Using PBEsol in VASP, we look for the biaxial strain in the (010) plane at which the density of Al3In3As4P2 (Cm) comes to 4.40 g/cm³, with a tolerance of 0.01 g/cm³. We can only run the calculations at -0.8, 0, +0.8 and +1.6 %.

The search starts at +1.6 %, where the result is 4.35 g/cm³. So far the result is too low. We know that stretching a crystal usually lowers its density. This points to 0 %, which yields 4.44 g/cm³. A linear estimate from the last two points puts the target at about +0.71 %. The closest setting available is +0.8 %, and it yields 4.40 g/cm³. This lies within the tolerance of the target, so the search ends after three runs.